The question is which of 10 crystals of space group C2 has a band gap of 1.08 eV, within 0.10 eV. Candidates were calculated one after another with PBE+D3 using SIESTA. The following table gives the formation energy of the candidates, taken from earlier calculations.

\begin{tabular}{lr}
\hline
candidate & formation energy (eV/atom) \\
\hline
Cd2TeSe & -0.4629 \\
Ga3In2P5 & -0.3537 \\
InCuP2O6 & -1.4964 \\
Li4Cd2SiGeO8 & -1.9998 \\
InAgP2O6 & -1.5344 \\
Ga3In2As5 & -0.3240 \\
Ga3In2N5 & -0.4048 \\
Mg2Cd3HgTe6 & -0.4593 \\
Ga3In2Sb5 & -0.1516 \\
Cs3RbGa4S8 & -1.2684 \\
\hline
\end{tabular}

In the search, use was made of the tendency, seen in earlier results for crystals of space group C2, of a higher formation energy to go mostly with a smaller band gap.

The search was begun with InCuP2O6, for which 0.23 eV was obtained.

Too low a result led to the choice of a crystal with a lower formation energy, namely Li4Cd2SiGeO8 (-1.9998 eV/atom), which yielded 2.60 eV.

By a linear estimate from the two latest results, the target corresponds to a formation energy of about -1.6769 eV/atom. The closest remaining candidate, InAgP2O6 at -1.5344 eV/atom, yielded 1.02 eV.

The result matches the target of 1.08 eV, and the search among the crystals was ended.